Which of 12 crystals of space group R3 has a density of 6.95 g/cm³, within 0.20 g/cm³? I calculate the density with PET-MAD-S 1.6 in UPET, one candidate at a time.

I do not need to calculate the mean atomic mass. It is known for all candidates and listed here.

```
candidate    mean atomic mass (u)
Pd4Bi4TeSe3                135.51
Al3Pd4Ge                    72.41
Al3Pd4Si                    66.84
Al4NiPt3                    93.98
GaIn3O6                     51.02
MgHfZnSnO6                  48.29
Ta3V3GaGe                  104.75
GaIn2BiO6                   60.43
LuGaIn2O6                   57.03
Co3PtSi3Ge                  66.10
MgCdSiGeO6                  33.34
CuPdSn2                    101.85
```

For crystals of space group R3, earlier results suggest that the density is mostly higher where the mean atomic mass is higher. I let this guide the search.

First I calculate MgCdSiGeO6, which gives 5.52 g/cm³. The value falls short of the target, so I move to LuGaIn2O6, whose mean atomic mass of 57.03 u is higher. The calculation gives 7.86 g/cm³. The linear estimate from the last two results is a mean atomic mass of about 47.82 u. Among the remaining crystals, MgHfZnSnO6 with 48.29 u is nearest, and its result is 7.07 g/cm³. This crystal meets the requirement, so no further candidates need to be checked.